Tuning the minimum direct gap of Ga2Cu2Se3S (C2) by pressure

Target: a minimum direct gap of 0.92 eV for Ga2Cu2Se3S (C2), within 0.01 eV. Setting varied: pressure. Method: r2SCAN in the unnamed plane-wave code. Values are available at 0, 1, 2, 3 and 4 GPa. Other settings have no entries.

We start at 1 GPa. This gives 0.80 eV. Too low. A single run gives no direction, so we try 2 GPa. The result is 0.86 eV. The last two runs give a linear estimate of about 3.0 GPa. The next run is at 3 GPa, the nearest available setting. It gives 0.92 eV. This is within the tolerance. The search ends here.